Which of 12 crystals of space group Imma has a Debye temperature of 348 K, within 9 K? Candidates are calculated one at a time with PET-OMat-S in UPET.

From earlier calculations, the candidates have the following values of mean nearest-neighbour distance:

| candidate | mean nearest-neighbour distance (Å) |
|---|---|
| TaCo2O4 | 2.0077 |
| AlCuPt | 2.5423 |
| VRu | 2.5456 |
| Li2PtP2O7 | 1.6538 |
| KPbP | 3.2462 |
| ZnSiH6 | 1.6195 |
| CrAlCdS4 | 2.4441 |
| YNiIr | 2.7196 |
| TiSnSe4 | 2.6166 |
| ZnGeH6 | 1.6868 |
| CaAlIn | 3.0875 |
| ZrVZn | 2.6592 |

For crystals of space group Imma, the Debye temperature is mostly lower where the mean nearest-neighbour distance is larger, according to earlier results. The next candidate is chosen on this basis. First, ZnGeH6 is calculated. Its Debye temperature is 389 K. Too high. A candidate with a larger mean nearest-neighbour distance is next, CrAlCdS4 (2.4441 Å), which gives 351 K. This is the crystal being looked for. The search ends after two runs.